Search across crystals that contain nitrogen for a given mean nearest-neighbour distance

Target: a mean nearest-neighbour distance of 2.211 Å, within 0.009 Å, among 8 crystals that contain nitrogen. Candidates are calculated sequentially with SevenNet-l3i5 in SevenNet.

The candidates, with their known values of mean atomic mass, are as follows.

| candidate | mean atomic mass (u) |
|---|---|
| TaNb2N3 (Immm) | 68.1 |
| ZrHf3N2 (Imma) | 109.1 |
| Li16Nb2N8O (R-3) | 15.7 |
| Fe2CuPdN (P4/mmm) | 59.1 |
| CdSnN2 (P3m1) | 64.8 |
| Mg3Al2Si3N8 (Pm) | 20.2 |
| Sc2Al2InN5 (R-3m) | 32.9 |
| ScHfN2 (P4/mmm) | 62.9 |

In earlier results for crystals that contain nitrogen, crystals whose mean atomic mass is higher mostly have a mean nearest-neighbour distance that is larger as well. This trend steers the search.

We begin with Fe2CuPdN, which gives 2.077 Å.

The result lies below the target. We therefore move to a higher mean atomic mass and try TaNb2N3 (68.1 u), which gives 2.167 Å.

The last result is short of the target, so the search moves to ZrHf3N2, which has a higher mean atomic mass (109.1 u). It returns 2.241 Å.

After three runs, the workflow stops without finding a suitable crystal. The rule that guided the search, taken together with the values obtained, places the required mean atomic mass between 68.1 u and 109.1 u. No untried candidate lies within that interval. The nearest value came from ZrHf3N2, with 2.241 Å.